To identify a crystal with a formation energy of -0.59 eV/atom (tolerance 0.06 eV/atom) among 10 crystals that contain cadmium, MACE-MPA-0 calculations were run in MACE for one candidate at a time. For each candidate, the volume per atom was already available from earlier calculations and is listed here.

| candidate | structure | volume per atom (Å³) |
|---|---|---|
| CdAuSn8 | C222 | 27.15 |
| Cd2TeSe | P4/mmm | 26.42 |
| ZnCd3S4 | I-42m | 24.59 |
| Zn2CdO3 | P6_3mc | 13.83 |
| MgCdSeS | Pmm2 | 26.66 |
| Al2CdBi2 | Cmmm | 27.56 |
| Zn2CdHg3Te6 | Cm | 34.38 |
| CdAu2GeSe4 | Amm2 | 27.45 |
| Sr2CdGeO5 | Pmm2 | 15.95 |
| ZnCd2Se2S | Cm | 26.58 |

Among crystals that contain cadmium, earlier results showed that the formation energy was mostly higher where the volume per atom was larger, and candidates were chosen accordingly.

For CdAu2GeSe4, the first crystal calculated, the result was -0.17 eV/atom.

As the last result was too high, the search moved to a smaller volume per atom and took ZnCd3S4 (24.59 Å³), giving -0.68 eV/atom.

The straight line through the previous two results reached the target at a volume per atom of about 25.09 Å³. Among those left, Cd2TeSe was nearest, at 26.42 Å³, and its result was -0.37 eV/atom.

The search ended without a match. From the results obtained and the rule that guided the search, the volume per atom of the wanted crystal was expected to lie between 24.59 Å³ and 26.42 Å³, but none of the untried candidates fell in that range. The closest result was that of ZnCd3S4, at -0.68 eV/atom.